This search covers 10 crystals of space group P-6m2 that contain silver. The target is a longitudinal speed of sound of 5.01 km/s, within 0.05 km/s. EAM calculations in LAMMPS are run for one candidate at a time. Earlier calculations give the volume per atom for every candidate. The following table lists them.

\begin{tabular}{lr}
\hline
candidate & volume per atom (Å³) \\
\hline
Co6NiAg & 11.976 \\
Co3Ag & 12.784 \\
AlAg & 17.032 \\
NiAg3 & 15.898 \\
AgAu2Pt & 16.504 \\
NiAg9 & 16.685 \\
Co2AgPd & 13.736 \\
CoCuAg2 & 14.578 \\
CoAg3 & 15.670 \\
CoCu2Ag & 13.318 \\
\hline
\end{tabular}

Among crystals of space group P-6m2 that contain silver, a larger volume per atom mostly goes with a lower longitudinal speed of sound. The search uses this rule to choose the next candidate.

We start with CoCu2Ag. The calculation gives 4.21 km/s.

Too low, so we move to a smaller volume per atom. The candidate is Co6NiAg, at 11.976 Å³. The calculation yields 5.13 km/s.

The target is lower than this result. A candidate with a larger volume per atom is therefore chosen. Co3Ag, at 12.784 Å³, gives 4.91 km/s.

The search does not find the wanted crystal. Its volume per atom is expected between 11.976 Å³ and 12.784 Å³, according to the results and the guiding rule. No untried candidate has a volume per atom in that interval. The best result so far belongs to Co3Ag, with 4.91 km/s. This conclusion rests on three runs in total.